## Finding the biaxial strain in the (100) plane that gives ZrPtS4 (P2/m) a chosen band gap

This section looks for the biaxial strain in the (100) plane at which ZrPtS4 (P2/m) has a band gap of 0.526 eV. A deviation of 0.007 eV is allowed. The calculations use PBE+D3(BJ) in VASP 6.6.1. The set of possible settings is -3, -2, -1 and 0 %, and no others can be run.

At −3 %, the first run gives 0.451 eV.

The first result, taken at the outermost setting, was under the target. The search can only move one way from there, so −2 % followed, giving 0.524 eV. This result is within the tolerance of the target. The search ends here.